We are looking for a crystal among 10 crystals that contain lithium whose volume per atom is 25.628 Å³, to within 0.700 Å³. Each candidate is calculated with PET-OMat-S in UPET 0.3.1, one after the other. The candidates and their known mean atomic mass are listed in the table.

```
candidate     structure  mean atomic mass (u)
Li2CdCo6Si3        Cmmm                  47.0
Li2AlGaTeSe3         P1                  59.4
Li3Ga2             R-3m                  32.1
Li4SeS3            P3m1                  25.4
LiTa2AgTe6         C2/m                 124.2
CsCaLiF4         P4/mmm                  36.6
Li2MnN2           P-3m1                  19.4
LiO2               Pnnm                  13.0
Li2NbBiO6          Amm2                  41.2
Li4BrCl3           C2/m                  26.8
```

A useful guide comes from earlier results for crystals that contain lithium: where the mean atomic mass is higher, the volume per atom is mostly larger as well.

The first candidate is Li2NbBiO6, and its volume per atom comes out as 15.459 Å³.

This falls short of the target. A candidate with a higher mean atomic mass is needed, and LiTa2AgTe6, with a mean atomic mass of 124.2 u, gives 26.148 Å³.

That matches the target of 25.628 Å³ within the tolerance, and the search ends after two runs.